A crystal with a wanted effective electron mass among crystals of space group R3m

We are given 8 crystals of space group R3m and need one with an effective electron mass of 0.22 mₑ, to within 0.03 mₑ. Candidates are calculated one by one using PBEsol in FLEUR. All geometries come from an earlier relaxation with r2SCAN.

For each candidate, the minimum direct gap from earlier calculations is listed here.

| candidate | minimum direct gap (eV) |
|---|---|
| Ga3In2P5 | 0.74 |
| GeSnTeS | 0.44 |
| NaNbO3 | 3.36 |
| AlGaSbAs | 0.35 |
| InAlSb2 | 0.31 |
| AlGaAsP | 1.18 |
| ZrSiC2 | 0.98 |
| KNbO3 | 3.17 |

For crystals of space group R3m, a larger minimum direct gap mostly goes with a larger effective electron mass, as earlier results show. We use this to choose. Starting with NaNbO3, the calculation gives an effective electron mass of 0.75 mₑ. To bring the value down, AlGaAsP is calculated (minimum direct gap 1.18 eV, smaller): 0.12 mₑ. Too low, then. Next is KNbO3, whose minimum direct gap of 3.17 eV is larger, and it yields 0.75 mₑ. In this exercise the search finds no crystal. The results so far, read with the guiding rule, narrow the minimum direct gap of the wanted crystal to the range from 1.18 eV to 3.17 eV. No untried candidate has a value in that range. The best result, 0.12 mₑ, belongs to AlGaAsP.